Goal: find, among 15 films with (110) faces, a crystal whose surface energy is within 0.09 J/m² of 1.38 J/m². The surface energy of each candidate is calculated separately with SevenNet-0+D3(BJ) in SevenNet. Earlier calculations give the mean nearest-neighbour distance of each candidate, listed below.

```
candidate,crystal structure,film,mean nearest-neighbour distance (Å)
Mg2As2O7(110),C2/m,5.1 Å,1.767
Ba3ZnN2O(110),P4/mmm,8.6 Å,2.284
Ba2YNbO6(110),Fm-3m,5.9 Å,2.135
GaCuTe2(110),I-42d,8.5 Å,2.553
GaCuSe2(110),I-42d,5.9 Å,2.375
ZrTiO4(110),C2/m,3.6 Å,1.902
SiO2(110),C222_1,4.3 Å,1.633
SrB6(110),Pm-3m,14.8 Å,1.881
LaOF(110),half-Heusler,4.1 Å,2.291
CsF(110),rock salt,8.4 Å,2.851
MgSe(110),zinc blende,8.4 Å,2.521
Ca3BN3(110),P4/mmm,5.0 Å,1.874
SrO(110),rock salt,5.4 Å,2.523
YScN2(110),P4/mmm,4.7 Å,2.196
BeO(110),P4_2/mnm,11.4 Å,1.546
```

For films with (110) faces, earlier results indicate that the surface energy is mostly lower where the mean nearest-neighbour distance is larger. The choice of candidates follows this trend. We start with GaCuSe2(110): 0.56 J/m². The result falls short of the target. Moving to a smaller mean nearest-neighbour distance, we take Ba2YNbO6(110) (2.135 Å), which gives 1.36 J/m². The search therefore ends: this is the crystal sought.